### Finding the pressure that gives Si3Ge3Sn2 (P3m1) a chosen density

Using LDA in CP2K, we determine the pressure at which Si3Ge3Sn2 (P3m1) attains a density of 4.79 g/cm³, to within 0.02 g/cm³. We compute this quantity only at 0, 2, 4 and 8 GPa.

The search begins at 2 GPa, which yields 4.91 g/cm³. Because pressure raises the density and the present value is too high, we choose 0 GPa as the next setting. It gives 4.78 g/cm³. This result lies within the tolerance, and the search ends.